For CsLaTi2S6 (P-6m2), the pressure is sought at which the density equals 4.602 g/cm³ within 0.010 g/cm³. All runs use PBEsol in GPAW. Of all possible settings, only 0, 1.5, 3 and 4.5 GPa are covered by calculations.

Starting at 0 GPa yields 4.393 g/cm³. At this point the value is too low. From physics, pressure raises the density, so 3 GPa comes next, with a result of 4.601 g/cm³. The search is complete after two runs, since the result lies within the tolerance.